The question: which of 10 crystals of space group Fm-3m has a band gap of 1.6 eV, within 0.2 eV? The band gap is calculated with WC in FLEUR MaX-R8.1, one candidate at a time. These calculations use structures that were relaxed with PBEsol.

The table gives the known mean atomic mass of each candidate:

```
candidate  mean atomic mass (u)
RbKCd2F6                     46
Na2ScInF6                    32
Nb3Al                        76
Fe3Sn                        72
Sr2TaInO6                    57
Mn3Fe                        55
K2PtCl6                      54
Mn3Ga                        59
MnNi6Pt                      75
Rb2NaAlF6                    33
```

For crystals of space group Fm-3m, mean atomic mass and band gap tend to move in opposite directions. A higher mean atomic mass mostly means a smaller band gap. This trend steers the search.

We calculate Fe3Sn first. Its band gap is 0.0 eV. The result is too low. Mn3Ga has a lower mean atomic mass, namely 59 u. It comes out at 0.0 eV. Below the target, so we move to a lower mean atomic mass. RbKCd2F6 (46 u) yields 3.0 eV. Drawing a straight line through the last two results gives about 52 u for the mean atomic mass. Of those left, K2PtCl6 (54 u) is nearest: 1.7 eV. This is the crystal we wanted. No further candidates are needed.